Our question: which of 11 point defects in crystals that contain nitrogen has a substitution energy of 4.835 eV, within 0.200 eV? We calculate the substitution energy for one candidate at a time, with PBEsol in the unnamed code.

The table below lists the change in volume per atom for each candidate. These values come from earlier calculations.

<table>
<tr><th>candidate</th><th>crystal structure</th><th>defect</th><th>change in volume (%)</th></tr>
<tr><td>Li2PNO2</td><td>Cmc2_1</td><td>Si-doped, cell of 36 atoms</td><td>1.462</td></tr>
<tr><td>GaIn2AsN2</td><td>Imm2</td><td>Si-doped, cell of 30 atoms</td><td>3.349</td></tr>
<tr><td>VMoN2</td><td>P-6m2</td><td>Sn-doped, cell of 32 atoms</td><td>1.994</td></tr>
<tr><td>Zr3HfCN3</td><td>Pmmm</td><td>Ti-doped, cell of 32 atoms</td><td>-0.908</td></tr>
<tr><td>KCSN</td><td>Pbcm</td><td>O-doped, cell of 32 atoms</td><td>-0.094</td></tr>
<tr><td>Si2Ge3SnN8</td><td>R3m</td><td>Sb-doped, cell of 28 atoms</td><td>4.760</td></tr>
<tr><td>ZrHf2TiN4</td><td>C2/m</td><td>O-doped, cell of 32 atoms</td><td>0.095</td></tr>
<tr><td>Zr2TaNb5N5</td><td>Pmm2</td><td>Sn-doped, cell of 26 atoms</td><td>1.618</td></tr>
<tr><td>Zr2NbC2N</td><td>P-3m1</td><td>W-doped, cell of 24 atoms</td><td>-0.812</td></tr>
<tr><td>NbN</td><td>NiAs type</td><td>Zn-doped, cell of 36 atoms</td><td>-0.171</td></tr>
<tr><td>Y3Al2GaIn2N8</td><td>Cm</td><td>Ti-doped, cell of 32 atoms</td><td>-3.136</td></tr>
</table>

Among point defects in crystals that contain nitrogen, a larger change in volume per atom mostly goes with a higher substitution energy. This guides our choice. Candidate one is Si-doped Li2PNO2, with a result of 1.304 eV. With the result below the target, the search moved to Sb-doped Si2Ge3SnN8, whose change in volume per atom is larger at 4.760 %, and obtained 4.873 eV. This crystal is the one we were looking for.